Which pressure gives ZrIn2S2N2 (P-6m2) a mean nearest-neighbour distance of 2.37 Å? A result within 0.01 Å counts as a hit. Runs are made with SevenNet-l3i5 in SevenNet. The runs are limited to 0, 2, 4 and 8 GPa.

We start at 0 GPa. The result is 2.42 Å. The last result was too high. The next step follows from the fact that pressure usually brings the atoms closer together. We therefore try 2 GPa. The run gives 2.41 Å. The last two runs give a linear estimate of about 10.0 GPa. The nearest available setting is 8 GPa. There we get 2.37 Å. The value lies within the tolerance. We stop after three runs.